## Which share of Si replaced by Ge brings Si (diamond) to the wanted volume per atom?

At which share of Si replaced by Ge does the volume per atom of Si (diamond) come to 22.676 Å³, within 0.100 Å³? We run Tersoff calculations in LAMMPS 22 Jul 2025 to find out. We restrict the search to 0, 25, 62.5, 87.5 and 100 %, since the setup allows runs at these settings only.

The first result is 21.600 Å³, at 62.5 %.

Too low so far. To learn which way to go, we add a run at 0 %, which gives 20.035 Å³.

The last step goes the wrong way, so we turn to 87.5 %, on the other side. It gives 22.276 Å³.

The last step goes the right way but not far enough, so we continue to 100 %. It gives 22.626 Å³.

This lies within the tolerance, and the search closes after four runs.